Which of 8 crystals of three elements has a Fermi velocity of 4.155 ×10⁵ m/s, within 0.080 ×10⁵ m/s? The Fermi velocity is calculated with revPBE in ABINIT 10.8.3, one candidate at a time. Before these calculations, the structures had been relaxed with PBEsol. The table lists the mean atomic mass of each candidate, which is already known:

```
candidate        mean atomic mass (u)
MgCuO2 (P-6m2)                  29.96
TiMoN2 (P-6m2)                  42.96
TiMoH (Amm2)                    48.27
AlHgO2 (R-3m)                   64.89
Co2IN (P-4m2)                   64.69
TiAl2W (Pmmm)                   71.42
TiTaSi2 (P-6m2)                 71.25
TiTaAl2 (Pmmm)                  70.70
```

Among crystals of three elements, those with a higher mean atomic mass mostly have a higher Fermi velocity. We use this trend to choose the next candidate. First comes MgCuO2. The calculated Fermi velocity is 2.880 ×10⁵ m/s. This is too low. The next candidate should have a higher mean atomic mass. TiMoN2, at 42.96 u, gives 2.083 ×10⁵ m/s. With TiMoN2, the value went the wrong way. The mean atomic mass alone does not decide the outcome. We go on. Since the result is too low, the next choice is AlHgO2, with a higher mean atomic mass of 64.89 u. The calculation gives 3.614 ×10⁵ m/s. Too low. Next comes TiTaAl2, whose mean atomic mass is higher at 70.70 u. Its result is 4.200 ×10⁵ m/s. This crystal meets the target. No further candidates are needed.